For VZn6Mo (P4/mmm), the question is which biaxial strain in the (100) plane gives a volume per atom of 13.78 Å³, to within 0.02 Å³. It is answered with PBEsol calculations in Quantum ESPRESSO. No settings other than 0, +0.8, +1.6 and +2.4 % are available for calculation.

Starting at +1.6 % gives 13.68 Å³. +2.4 % is chosen next because the value is too low and stretching a crystal usually gives it more volume. It gives 13.79 Å³. This is within the tolerance, so the search ends.